Aim: among 13 films that contain indium, find one with an ionisation energy of 5.222 eV (tolerance 0.090 eV). Each candidate is calculated in turn with PBEsol, using the unnamed plane-wave code.

Band gap for each candidate, from earlier calculations:

```
candidate        crystal structure                    film  band gap (eV)
GaIn2AsP2(010)                  Cc                   6.2 Å          0.420
In5As3P2(110)                    –  11 Å, P at the surface          0.653
Al2In2S5O(100)                  C2                   4.5 Å          0.719
InAgS2(010)                 Pna2_1                  12.3 Å          1.004
GaInP2(11-20)                 P3m1                   6.0 Å          1.036
Sc4AlInN6(010)                C2/m                   9.4 Å          0.957
ScZnInO4(11-20)                R3m                   6.8 Å          1.863
InAs(110)              zinc blende                  12.9 Å          0.555
GaInO3(0001)                   R-3                   4.7 Å          1.364
AlInAs2(11-20)                 R3m                   6.2 Å          0.371
AlGaIn2P4(010)                  Cm                   8.0 Å          1.270
Y2GaInN4(11-20)               R-3m                   6.7 Å          0.617
AlInP2(110)                 Pmc2_1                  10.4 Å          1.497
```

Guide for the search: among films that contain indium, the band gap and the ionisation energy have mostly risen together in earlier results, a larger band gap going with a higher ionisation energy.

1. The first crystal calculated is GaInP2(11-20), giving 5.547 eV.
2. Result above target. Next candidate Al2In2S5O(100), whose band gap of 0.719 eV is smaller. It gives 5.826 eV.
3. Against the rule of thumb, Al2In2S5O(100) ends up further from the target. Evidently the band gap alone does not decide it. Continuing the search. Since the last result is too high, tried AlInAs2(11-20) (a smaller band gap, 0.371 eV) and got 5.183 eV.

This crystal meets the target of 5.222 eV. Search ended after three runs.